The task is to find which of 10 crystals that contain titanium has a shear modulus of 65.4 GPa, within 6.0 GPa. The shear modulus is calculated with r2SCAN in the unnamed plane-wave code, one candidate at a time. The following table gives, for each candidate, the formation energy obtained in earlier calculations.

```
candidate,formation energy (eV/atom)
TiTa3Ru2 (P4/mmm),-0.319
ZrTiC2 (P4/mmm),-0.953
TiGa2Ag (P-6m2),-0.196
TiMoN (P3m1),-0.943
Ti2NbC2N (I4mm),-1.229
Ti3NbN4 (Pm-3m),-1.735
Ti3Co4Ag (R-3m),-0.144
TiTaMo (P3m1),-0.096
HfTiB2 (P4/mmm),-0.380
TiAl3 (Pmm2),-0.266
```

Earlier results for crystals that contain titanium show that those with a higher formation energy mostly have a lower shear modulus. This guides the choice of the next candidate.

The first candidate is TiTa3Ru2, whose shear modulus comes out as 77.4 GPa.

Since the value is too high, the next candidate is TiGa2Ag, with a higher formation energy of −0.196 eV/atom. Its result is 57.1 GPa.

A straight line through the last two points meets the target at a formation energy of about −0.246 eV/atom. The nearest candidate left, TiAl3 with −0.266 eV/atom, gives 69.3 GPa.

Since the result is within the tolerance, the search has found its crystal.